Using GPAW with revPBE+D3, the minimum direct gap was computed candidate by candidate to find which of 9 crystals of three elements comes to 0.73 eV within 0.10 eV. Structural relaxation had been carried out separately with PBE, prior to the calculations reported here.

Each candidate's mean atomic mass, known before the search, is shown below.

| candidate | structure | mean atomic mass (u) |
|---|---|---|
| MgZn2O3 | P3m1 | 33.8 |
| Si2GeN4 | Pm | 26.4 |
| Mg3ZnO4 | Cmmm | 25.3 |
| AlInP2 | R3m | 50.9 |
| Cd3Te2Se | P3m1 | 111.9 |
| GaAlP2 | R3m | 39.7 |
| ZnCdSe2 | R3m | 83.9 |
| ZnGeH6 | Imma | 18.0 |
| GaAlP2 | P3m1 | 39.7 |

Earlier results for crystals of three elements show that those with a higher mean atomic mass mostly have a smaller minimum direct gap. This trend guided the choice of candidates.

The search opens with Cd3Te2Se, whose minimum direct gap comes out at 0.38 eV. Since the value is below the target, the next choice is ZnCdSe2, whose mean atomic mass is lower at 83.9 u. The result is 0.72 eV. The search thus ends with this crystal, which meets the target within the tolerance.